In this exercise, the biaxial strain in the (001) plane is varied until the volume per atom of MgZnAl4O8 (F-43m) equals 9.49 Å³ within 0.01 Å³. The values are calculated with rigid-ion Morse using LAMMPS. Only the settings 0, +0.75, +1.5 and +2.25 % may be used for runs. Intermediate values are not accessible.

The first run, at +0.75 %, gives 9.40 Å³. As the value found so far is too low and stretching a crystal usually gives it more volume, the search continues with +2.25 %. The result at this setting is 9.48 Å³. The result therefore meets the target within the tolerance. In total, two runs were needed.